Here the share of Si replaced by Ti is varied until the formation energy of SiO2 (P3_221) comes to -2.92 eV/atom, allowing 0.01 eV/atom either way. Each run is a PBEsol calculation in Quantum ESPRESSO 7.5. Runs can be set up at 0, 33.3, 66.7 and 100 %, but not at any setting other than these.

A first run at 0 % comes out at -2.88 eV/atom. At an end of the range, the first value was too high. There is nothing further out to try, so the search steps inward to 66.7 %, where the value is -2.98 eV/atom. A straight line through the last two runs reaches the target at about 27 %. The nearest available setting is 33.3 %, which gives -2.92 eV/atom. That is within tolerance of the target, so the search stops here.